I wanted to find the strain along the line at right angles to a shortest lattice vector under uniaxial stress at which WMoS4 (single layer) has an electron affinity of 4.21 eV, give or take 0.01 eV, and used PBEsol in GPAW 26.7.0 to get there. My runs are limited to 0, +1, +2 and +3 %, with nothing in between.

At 0 % the first calculation gives 4.04 eV. A run at one limit of the range gave a value that is too low. The search can only move inward from there. Next comes +1 %, with a result of 4.10 eV.

From a linear estimate on the last two runs, the target should be at about +2.8 %. I went with +3 %, the nearest option, and it gives 4.22 eV. This is close enough to 4.21 eV, so no further runs were needed.